The aim was to find the biaxial strain in the (001) plane that brings the in-plane stress of MgAl3 (Cmmm) to -2.4 GPa, within 0.4 GPa. The calculations used PBE+D4 in CP2K. The calculations are limited to -3, -1.5, +1.5 and +3 %.

A first calculation at -3 % yielded -4.8 GPa. So far the result is too low. It is known that more stretching needs more tensile stress. The search therefore moves to -1.5 %. There the value is -2.2 GPa. This lies within the tolerance of the target value. No further runs are needed. An interpolation between the runs places the exact value of -2.4 GPa at about -1.62 %.